## Finding the share of Sn replaced by C that gives Si5Sn3 (P-43m) the wanted density

For Si5Sn3 (P-43m), we search for the share of Sn replaced by C that gives a density of 4.10 g/cm³, with a tolerance of 0.03 g/cm³. The calculations use PBEsol in VASP 6.6.1. Calculations are limited to this set: 0, 33.3, 66.7 and 100 %.

At 100 %, our first calculation gives 2.93 g/cm³. The first run used the setting at one end of the range, and its result was too low. That leaves only the settings on one side, so the next run uses 33.3 %, which gives 4.04 g/cm³.

Still short of the target, though moving the right way. At 0 %, further along, the result is 4.12 g/cm³. The result lies within the tolerance, which completes the search.